## Screening films that contain thorium for a target surface energy

Which of 12 films that contain thorium has a surface energy of 1.43 J/m², to within 0.04 J/m²? We calculate the surface energy with PET-MAD-S 1.6 in UPET, one candidate at a time.

Below is the mean nearest-neighbour distance of each candidate, taken from earlier calculations.

```
candidate,crystal structure,film,mean nearest-neighbour distance (Å)
Th2Ag(101),I4/mcm,6.8 Å,3.065
ThGe2(001),Cmcm,6.0 Å,2.730
ThRu2B2(001),Fddd,7.5 Å,2.184
Th2Ga(100),I4/mcm,11.2 Å,3.032
ThCd2(11-20),P6/mmm,10.0 Å,3.061
ThReB4(010),Cmmm,14.3 Å,2.019
Th2Cu(101),I4/mcm,8.9 Å,2.867
ThPt2B2C(100),I4/mmm,7.6 Å,1.898
Th2SiGe(010),Pmc2_1,17.6 Å,2.827
ThCu2Ge2(100),I4/mmm,8.3 Å,2.536
ThSO(100),P4/nmm,9.8 Å,2.509
ThPd(001),Pnma,11.6 Å,2.875
```

To choose the next candidate, we use a trend seen in earlier results for films that contain thorium: where the mean nearest-neighbour distance is larger, the surface energy is mostly lower. The first candidate is ThCu2Ge2(100), and its surface energy comes out as 1.53 J/m². This is too high, so we turn to a crystal with a larger mean nearest-neighbour distance: Th2SiGe(010), whose mean nearest-neighbour distance is 2.827 Å. It gives 1.45 J/m². That is close enough to the target of 1.43 J/m², so this crystal is our answer.